**Target density of states near the Fermi level among crystals that contain zirconium**

The question is which of 10 crystals that contain zirconium has a density of states near the Fermi level of 0.96 states/eV per atom, within 0.04 states/eV per atom. The density of states near the Fermi level is calculated for one candidate at a time with LDA in CP2K. The calculations were done on structures that had previously been relaxed with r2SCAN.

Already available for all candidates is the mean atomic mass, as listed below.

```
candidate    structure  mean atomic mass (u)
Zr3Sn           I4/mmm                  98.1
ZrC          rock salt                  51.6
Zr4CuAg           C2/m                  89.4
ZrTi2N3           Immm                  38.2
Zr6GeBi2         P-62m                 115.3
Zr3Bi         P6_3/mmc                 120.7
Zr2CN             R-3m                  52.1
ZrO              P-62m                  53.6
ZrTi3Si2Ge2         Pm                  54.5
Zr3In           I4/mmm                  97.1
```

Among crystals that contain zirconium, a higher mean atomic mass has mostly been found together with a higher density of states near the Fermi level in earlier results. The choice of the next candidate was guided by this.

A first calculation for ZrTi3Si2Ge2 yields 0.43 states/eV per atom. The result is below the target. Zr3In, whose mean atomic mass is higher (97.1 u), is calculated next, and 0.94 states/eV per atom is obtained. The target of 0.96 states/eV per atom is met by Zr3In, with 0.94 states/eV per atom. Two runs were needed.